The share of Ag replaced by Na at which KAg3Se2 (C2/m) reaches a given formation energy

At what share of Ag replaced by Na does the formation energy of KAg3Se2 (C2/m) come to -1.0152 eV/atom, within 0.0300 eV/atom? This is answered by calculations with PBE, carried out in GPAW 26.7.0. The data set contains runs for 0, 33.3, 50, 83.3 and 100 %, and for no other settings.

The first setting tried is 33.3 %, and the result is -0.6250 eV/atom. This is too high. With one run it is not yet clear which way to go, so a second run is made at 83.3 %. It gives -0.9375 eV/atom. A linear estimate from the last two runs gives about 96 %. The next run is therefore at 100 %, the nearest available setting, and the result is -1.0067 eV/atom. Since this falls within the tolerance, the search is complete.

All runs from this section appear in the table that follows, listed in the order they were made.

```
share replaced (%)  formation energy (eV/atom)
33.3                                   -0.6250
83.3                                   -0.9375
100                                    -1.0067
```